# Which of the point defects in crystals that contain silicon had the maximum gap near the Fermi level we wanted

We had 12 point defects in crystals that contain silicon and wanted one with a maximum gap near the Fermi level of 2.0 eV, give or take 0.1 eV. Each candidate took its own PBEsol calculation in VASP 6.6.1, one after the other.

From earlier calculations we already had the change in volume per atom of each candidate, listed below.

| candidate | crystal structure | defect | change in volume (%) |
|---|---|---|---|
| ZnSiN2 | P3m1 | 25% In, −0.75% biaxial strain in the (0001) plane | 2.724 |
| Si2GeN4 | Pm | S-doped, cell of 28 atoms | 4.595 |
| Si5GeN8 | I-4 | 12.5% C | 2.196 |
| Si2GeSn3N8 | Pm | Bi-doped, cell of 28 atoms | 0.676 |
| KAlSiO4 | P31c | In-doped, cell of 42 atoms | 4.446 |
| SiC | zinc blende | 12.5% N | -1.470 |
| Si3SnC4 | R3m | N-doped, −0.5% biaxial strain in the (111) plane, cell of 32 atoms | -0.213 |
| TiSiC2 | P3m1 | Nb-doped, cell of 36 atoms | 0.633 |
| Si | diamond | P-doped, cell of 54 atoms | -0.501 |
| ZrSiC2 | R3m | P-doped, cell of 28 atoms | 3.503 |
| Ge2SiN4 | Cc | In-doped, cell of 28 atoms | 3.401 |
| SiGeO4 | Cmmm | Cl-doped, cell of 24 atoms | 14.621 |

The choice was guided by earlier results for point defects in crystals that contain silicon, where those with a larger change in volume per atom mostly also had a larger maximum gap near the Fermi level. We picked S-doped Si2GeN4 to start with, and it came out at 1.7 eV. To bring the value up, the next pick had a larger change in volume per atom. It was Cl-doped SiGeO4, whose change in volume per atom was 14.621 %, and the result was 2.0 eV. So this crystal was the one, and the search ended.